**Search among crystals that contain calcium for a prescribed Debye temperature**

Target: a Debye temperature of 533.6 K within 10.0 K, among 11 crystals that contain calcium. Each candidate was calculated individually with PET-MAD-S 1.6 using UPET 0.3.1. The table below lists the volume per atom of each candidate as known from earlier calculations.

| candidate | structure | volume per atom (Å³) |
|---|---|---|
| Sr3CaMg8 | P3m1 | 31.27 |
| Ca3Ag3SbP2 | P-62m | 21.61 |
| Ca2Mg4AsN3 | Cm | 15.57 |
| Ca3Zr2HfN6 | C2/m | 13.12 |
| K2CaMgF6 | Fm-3m | 14.66 |
| CaZn2Cu3 | Cmmm | 15.55 |
| CaPd | CsCl type | 21.45 |
| Ca3Ag3SbP2 | P-6 | 21.54 |
| Ca2Bi | I4/mmm | 32.87 |
| CaPbF4 | P2_1/m | 14.32 |
| CaCd2P2 | P-3m1 | 22.44 |

Earlier results for crystals that contain calcium show that those with a larger volume per atom mostly have a lower Debye temperature. This trend guided the choice of candidates. First, Ca3Ag3SbP2 (P-6) was calculated. The result is 311.0 K. Too low. Moving to a smaller volume per atom, the next candidate is Ca3Zr2HfN6 (13.12 Å³), which yields 658.1 K. A straight line through the last two points reaches the target at a volume per atom of about 16.14 Å³. Among the candidates not yet calculated, Ca2Mg4AsN3 (15.57 Å³) is closest and yields 533.4 K. This crystal is the one sought, and the search ends after three runs.